# On the pressure required for a given lattice parameter a in MoAsI (Pnma)

The aim is to find the pressure at which MoAsI (Pnma) has a lattice parameter a of 6.134 Å, to within 0.006 Å. Calculations were carried out with LDA in CP2K. The setting may take the values 0, 2, 4 and 6 GPa and no others.

At 0 GPa, the initial calculation yields 6.258 Å. So far the value is too high. It is known that pressure usually shortens the lattice parameters. The search therefore continues with 4 GPa, and the result is 6.172 Å. The last two runs, joined by a straight line, point to approximately 5.8 GPa. At 6 GPa, the closest available setting, the value is 6.136 Å. This agrees with the target of 6.134 Å within the tolerance, and the search ends after three runs.